The thickness of a film with (001) faces at which the mean nearest-neighbour distance of Nb (bcc) attains 2.8202 Å, within 0.0020 Å, was located by means of PBE calculations in Quantum ESPRESSO. Runs are available at 6.6, 11.6, 16.5 and 21.5 Å and at no other settings.

An initial calculation at 6.6 Å returned 2.7804 Å. The result at the limiting setting was too low, which left a single direction open for the search. The value obtained with 16.5 Å was 2.8112 Å.

The value moved towards the target without reaching it. A further calculation at 21.5 Å returned 2.8208 Å. With this value inside the tolerance, the search was concluded.